Finding the pressure that gives TaVSe5 (I4mm) a chosen density of states near the Fermi level

Problem: find the pressure for which the calculated density of states near the Fermi level of TaVSe5 (I4mm) lies within 0.004 states/eV per atom of 0.551 states/eV per atom. Method: PW91, in SIESTA. The atomic positions and cell shapes come from an earlier relaxation with PBE. Only the following settings are available for runs: 0, 1.5, 3 and 4.5 GPa.

The run at 0 GPa comes first and gives 0.530 states/eV per atom.

An initial calculation at the limit of the range gave a value below the target. Only settings in one direction are therefore left, and 1.5 GPa follows with 0.551 states/eV per atom. Since this is within the tolerance, the search is finished after two runs.